### Finding the pressure at which InCu3Ag2Sn2 (Pm) reaches a chosen volume per atom

Using GPAW with r2SCAN, several runs were made to find the pressure at which InCu3Ag2Sn2 (Pm) has a volume per atom of 17.7 Å³, allowing a difference of 0.1 Å³. Only a fixed set of settings is available for the runs, namely 0, 1.5, 3 and 4.5 GPa.

The first run, at 4.5 GPa, gives 17.2 Å³. The current result is too low. From physics it is known that pressure lowers the volume per atom. Following this, the next run used 1.5 GPa and gave 17.7 Å³. With this value inside the tolerance, the search is finished.